We sought, among 10 films with (11-20) faces, a crystal with an electron affinity of 4.25 eV, within 0.10 eV. The electron affinity was calculated for one candidate at a time with LAK in VASP 6.6.1. The structures employed here were taken from earlier relaxations performed with r2SCAN. The table below gives the band gap of each candidate, taken from earlier calculations.

<table>
<tr><th>candidate</th><th>crystal structure</th><th>film</th><th>band gap (eV)</th></tr>
<tr><td>Al2AsP(11-20)</td><td>R3m</td><td>7.9 Å</td><td>1.90</td></tr>
<tr><td>Al3GaBiAs3(11-20)</td><td>R3m</td><td>10.3 Å</td><td>0.76</td></tr>
<tr><td>KClO3(11-20)</td><td>R3m</td><td>11.4 Å</td><td>5.95</td></tr>
<tr><td>Al2PN(11-20)</td><td>R3m</td><td>8.7 Å</td><td>1.38</td></tr>
<tr><td>GaBP2(11-20)</td><td>R3m</td><td>7.1 Å</td><td>1.19</td></tr>
<tr><td>GeTe(11-20)</td><td>R3m</td><td>6.3 Å</td><td>0.78</td></tr>
<tr><td>Al3GaInP5(11-20)</td><td>R3m</td><td>3.9 Å</td><td>2.65</td></tr>
<tr><td>Zn2BeS3(11-20)</td><td>P3m1</td><td>7.3 Å</td><td>3.80</td></tr>
<tr><td>ZnHgSe2(11-20)</td><td>P3m1</td><td>8.3 Å</td><td>1.70</td></tr>
<tr><td>RbYS2(11-20)</td><td>R-3m</td><td>8.2 Å</td><td>2.96</td></tr>
</table>

Previous results for films with (11-20) faces show a general tendency for the electron affinity to be smaller when the band gap is larger, and candidates were chosen with this in mind.

Starting with KClO3(11-20), the calculated electron affinity is 0.90 eV. Since the result is too low, a candidate with a smaller band gap was selected, namely Al2PN(11-20) (1.38 eV), which gives 3.88 eV. From the last two results, a linear estimate gives a band gap of approximately 0.81 eV. Among the candidates not yet calculated, GeTe(11-20) (0.78 eV) is nearest, and its value is 4.20 eV. Its value matches the target of 4.25 eV within the tolerance, so this is the crystal being looked for.